We have 11 crystals that contain tellurium and want the one whose effective hole mass is 0.467 mₑ, give or take 0.010 mₑ. Using SCAN in VASP 6.6.1, we compute the effective hole mass candidate by candidate. The table lists the band gap of each candidate, as known from earlier calculations.

| candidate | structure | band gap (eV) |
|---|---|---|
| Ca2TeS | P4/mmm | 2.2 |
| SrTe | rock salt | 2.1 |
| Pb4Te3Se | P3m1 | 1.3 |
| Sr4TeS3 | Pm-3m | 2.6 |
| Ca4TeS3 | Pm-3m | 2.5 |
| Cd4TeSe2S | Pm | 0.6 |
| Ca4Te3S | Pm-3m | 2.1 |
| K3NaTe2O6 | P-3 | 3.9 |
| Mg2BeCd2HgTe6 | Pm | 1.4 |
| MgCd2Te3 | Imm2 | 1.6 |
| PbTe | rock salt | 0.9 |

Earlier results give a guide for crystals that contain tellurium: when the band gap is larger, the effective hole mass is mostly larger as well.

First up is Ca4TeS3, with an effective hole mass of 0.433 mₑ. The value is too low. Going to a larger band gap, the next candidate is Sr4TeS3 at 2.6 eV, giving 0.466 mₑ. This is the crystal we were looking for, found after two runs.